Screening crystals of two elements for a given density

This section searches 15 crystals of two elements for a crystal with a density of 5.085 g/cm³, allowing a deviation of 0.600 g/cm³. Calculations with AM05 in SIESTA 5.4.2 are carried out for one candidate after another. Before the search, the mean atomic mass of all candidates is known. The values are given below.

| candidate | structure | mean atomic mass (u) |
|---|---|---|
| TiO2 | C2/m | 26.6 |
| SbAs | R3m | 98.3 |
| PdPt3 | Cmmm | 172.9 |
| W3O8 | Cmmm | 61.8 |
| Ba3C | P6_3/mcm | 106.0 |
| AgW | Cmmm | 145.9 |
| Mo5As4 | I4/m | 86.6 |
| NiCu2 | fluorite | 61.9 |
| Ta2W3 | C2/m | 182.7 |
| NiTe2 | CdI2 type | 104.6 |
| Si11C | Pmm2 | 26.7 |
| GaSi | I-4m2 | 48.9 |
| NaO | P-62m | 19.5 |
| Sc2Al | P6_3/mmc | 39.0 |
| TiSi | Pnma | 38.0 |

The choice is guided by earlier results for crystals of two elements, in which a higher mean atomic mass was mostly accompanied by a higher density. The calculation for Sc2Al, the first candidate, gives 3.108 g/cm³. The result lies below the target, so the search turns to W3O8, whose mean atomic mass of 61.8 u is higher. Its calculated value is 8.988 g/cm³. A straight line fitted to the previous two results reaches the target at a mean atomic mass of about 46.7 u. Of those not yet calculated, GaSi (48.9 u) comes nearest and yields 4.927 g/cm³. This is close enough to the target of 5.085 g/cm³, and the search among the crystals ends here.